# Worked example: the biaxial strain in the (10-10) plane at which Cr2O3 (R-3c) reaches a given density

Worked exercise: using MACE-MPA-0 in MACE, determine the biaxial strain in the (10-10) plane for which the density of Cr2O3 (R-3c) equals 4.972 g/cm³ to within 0.010 g/cm³. We are restricted to the settings -2, -1, 0, +1 and +2 %, since runs are possible at these and at no others.

The first run, at 0 %, gives 4.922 g/cm³. As the current value is too low and stretching a crystal usually lowers its density, the search moves to -1 %. This gives 4.977 g/cm³. The target is reached at -1 %, where the value is 4.977 g/cm³, after two runs.